We searched for the thickness of a film with (10-10) faces that brought the work function of Al3Cu2 (P-3m1) to 4.55 eV, within 0.01 eV, using PBE calculations performed with Quantum ESPRESSO 7.5. The grid of settings comprised 3.6, 7.2, 10.8 and 14.4 Å only.

Starting at 7.2 Å, we obtained 4.41 eV. A second run was needed to determine the direction, because the value was too low. At 10.8 Å it gave 4.55 eV. The value was within the tolerance, and the search was complete after two runs.